Matching a required c-axis Drude plasma energy within a set of crystals that contain silver

This search targets a c-axis Drude plasma energy of 8.33 eV (within 0.20 eV) among 13 crystals that contain silver. I calculate candidates one by one with PBEsol in Quantum ESPRESSO.

From earlier calculations, I have the following values of Fermi velocity for the candidates.

| candidate | structure | mean Fermi velocity (×10⁵ m/s) |
|---|---|---|
| AgBi | P4/mmm | 11.625 |
| ZrAg | P4/nmm | 4.956 |
| AgPt | I4_1/amd | 3.270 |
| Zr2Ag | I4/mmm | 4.168 |
| TiGa2Ag | P4/mmm | 4.871 |
| AlAg | P4/mmm | 9.142 |
| InAg2 | R-3m | 11.479 |
| TiAgIr2 | P4/mmm | 3.108 |
| AgRu | R-3m | 3.721 |
| TiAl2Ag | P4/mmm | 4.589 |
| MgAg | R-3m | 11.212 |
| CuAg2 | I4/mmm | 10.577 |
| AlAg | P4/nmm | 8.821 |

For crystals that contain silver, earlier results indicate that the c-axis Drude plasma energy is mostly higher where the Fermi velocity is higher. This guides my choice.

1. The first candidate is Zr2Ag, for which I obtain 4.48 eV.
2. Since the value is too low, the next candidate should have a higher Fermi velocity. I take MgAg (11.212 ×10⁵ m/s), which yields 8.72 eV.
3. A linear estimate from the last two points gives a Fermi velocity of about 10.564 ×10⁵ m/s. I therefore calculate CuAg2, with 10.577 ×10⁵ m/s the closest remaining, and get 8.74 eV.
4. Against expectation, CuAg2 moves the result away from the target. The Fermi velocity clearly does not tell the whole story. With the result above the target, I move to AlAg (P4/mmm), whose Fermi velocity of 9.142 ×10⁵ m/s is lower. The calculation gives 8.37 eV.

This crystal is the one sought, as its value is close enough to 8.33 eV to meet the tolerance.